The task is to find which of 9 crystals of space group P-3m1 that contain sulfur has a density of 3.8 g/cm³, within 0.2 g/cm³. The density is calculated for one candidate at a time with PBE in the unnamed code.

For every candidate, the mean atomic mass is known beforehand and given below.

```
candidate  mean atomic mass (u)
Mg2S                       26.9
Ga2S5                      42.8
Ti2Te2S                    76.6
As3S2                      57.8
Cu4Bi2S                   100.6
Si2S3                      30.5
InBS2                      47.4
GaSi2S2                    38.0
TaAgS2                     88.2
```

The search is guided by a trend seen in earlier results for crystals of space group P-3m1 that contain sulfur. Those with a higher mean atomic mass mostly also have a higher density. Our first calculation, for Ti2Te2S, gives a density of 5.5 g/cm³. Too high, so we choose a lower mean atomic mass. The next candidate is As3S2 (57.8 u), which gives 3.8 g/cm³. This is the crystal the search was looking for.